At which shear strain between [110] and [001] does the minimum optical phonon frequency of Li2SnPb (Heusler) come to 54 cm⁻¹, within 1 cm⁻¹? Calculations with MACE-MPA-0, run in MACE, are used to find out. Calculations are available only at 0, +1.5, +3 and +4.5 %.

The first run, at +3 %, gives 48 cm⁻¹. The value is below the target. One run alone does not indicate the direction, so a second is made at +4.5 %, giving 44 cm⁻¹. The change was in the wrong direction. At +1.5 %, on the opposite side, the result is 51 cm⁻¹. A straight line through the last two runs reaches the target at about +0.2 %. The nearest available setting is 0 %, which gives 54 cm⁻¹. As this is within the tolerance around the target, the search ends.